### Target c-axis thermal expansion coefficient at 300 K search in crystals that contain yttrium

Using UPET with PET-OMAD-S, candidates from 12 crystals that contain yttrium are calculated one by one until one has a c-axis thermal expansion coefficient at 300 K of 50.73 ×10⁻⁶/K within 2.00 ×10⁻⁶/K.

The Debye temperature of each candidate is known from earlier calculations, as listed below.

```
candidate	elastic Debye temperature (K)
YScInN3 (P3m1)	558
KYSe2 (R-3m)	261
YZn5 (P6/mmm)	347
Y2O3 (P-3m1)	414
LuYP2O8 (I-4m2)	532
YSc2InN4 (R-3m)	627
YScP2O8 (I-4m2)	624
YTlSe2 (R-3m)	203
YAu2 (I4/mmm)	223
Y2ScGaN4 (R-3m)	504
NaYSe2 (R-3m)	265
Y2ScAlN4 (R-3m)	650
```

Earlier results for crystals that contain yttrium show that those with a higher Debye temperature mostly have a smaller c-axis thermal expansion coefficient at 300 K. This guides the choice.

Starting with YScInN3 gives 8.67 ×10⁻⁶/K.

With the value too low, YTlSe2 is tried next for its lower Debye temperature of 203 K. Result: 50.66 ×10⁻⁶/K.

The search ends here, after two runs: this crystal meets the target, 50.73 ×10⁻⁶/K.